To find the strain along [11-20] under uniaxial stress that brings the mean nearest-neighbour distance of Al3GaO6 (R3) to 1.8747 Å (tolerance 0.0005 Å), we ran a series of PET-OMAD-S calculations in UPET. Within this study, runs can be made at -2, -1, 0, +1 and +2 % and at no other setting.

We started at −2 %, which gives 1.8597 Å. At this stage the result was too low. It is known that stretching a crystal usually moves its atoms apart, so 0 % was chosen next, giving 1.8737 Å.

Because the previous step did not go far enough, the next run was at +1 %. It gives 1.8749 Å. The result agrees with the target of 1.8747 Å within the tolerance, so the search stopped here.